### Selection among crystals of four elements by formation energy

Among 10 crystals of four elements, which one has a formation energy of -0.61 eV/atom, to within 0.10 eV/atom? Candidates are calculated one after the other with MACE-MPA-0 in MACE. The following table gives the mean nearest-neighbour distance of each candidate, taken from previous calculations.

```
candidate	mean nearest-neighbour distance (Å)
Mg4TeSe2S (I-42m)	2.559
ZrTa8AlC6 (P-6m2)	2.292
TiTaNbAl9 (Fmm2)	2.667
TiNbAlO6 (P4_2nm)	1.940
Al3B2As3P2 (R3m)	2.206
Sc2AlGa3P6 (P31m)	2.411
LiNi3Cu3Sn (Amm2)	2.543
TiPbSO2 (P4/mmm)	2.248
Hf2GeSnO8 (P-4m2)	1.859
HfCd2SiO6 (Cm)	1.966
```

The selection of candidates is guided by earlier results for crystals of four elements, in which a larger mean nearest-neighbour distance mostly goes with a higher formation energy.

1. The search begins with HfCd2SiO6. Its formation energy is calculated to be -2.24 eV/atom.
2. As the result is too low, a candidate with a larger mean nearest-neighbour distance is taken next. For Sc2AlGa3P6 (2.411 Å), the calculation gives -0.59 eV/atom.

With this result the search is complete after two runs. The crystal matches -0.61 eV/atom within the tolerance.